The aim is to identify the share of Co replaced by Pt for which Co4Si3Ge (R3) exhibits a lattice parameter a of 6.3910 Å within 0.0080 Å. The calculations employ CHGNet 0.3.0 as implemented in the chgnet package. Runs could be performed exclusively at 0, 6.25, 12.5 and 25 %, and no intermediate settings were considered.

An initial calculation at 6.25 % yields 6.3572 Å. The first value is below the target, and a single point cannot show the trend. A run at 12.5 % therefore follows, giving 6.3958 Å. This falls within the tolerance, and the search is accordingly concluded.